The question here is at which biaxial strain in the (001) plane the maximum zone-centre phonon frequency without LO shift of NaPF6 (Fm-3m) reaches 804.5 cm⁻¹, within 0.4 cm⁻¹, and calculations with PBEsol in GPAW 26.7.0 are used to answer it. The search is confined to the settings 0, +1.5, +3 and +4.5 %, since these are the only ones at which a run can be made.

We begin at 0 %, where the calculation gives 813.1 cm⁻¹. The search began at an end of the available settings, where the result proved too high. With every remaining option on the opposite side, the natural next step was +1.5 %, and it produced 810.8 cm⁻¹. Taking the last two results as lying on a straight line gives an estimate of about +5.6 % for the target. The closest setting available is +4.5 %, where the calculation gives 804.5 cm⁻¹. With this value inside the tolerance, the search comes to an end.